The task is to find the biaxial strain in the (110) plane for which the volume per atom of MgZn2CdSe4 (P-42m) equals 26.164 Å³, allowing 0.040 Å³. Runs are done with PET-OMat-S in UPET. We are restricted to 0, +0.8, +1.6 and +2.4 %. Any other setting cannot be run.

Began at 0 % and got 25.930 Å³. +1.6 % next, because the value is too low and stretching a crystal usually gives it more volume. Result: 26.455 Å³. From a linear estimate the target lies at about +0.71 %. The run at +0.8 %, as near as is available, gives 26.191 Å³. This is close enough to 26.164 Å³, so the search ends here, after three runs.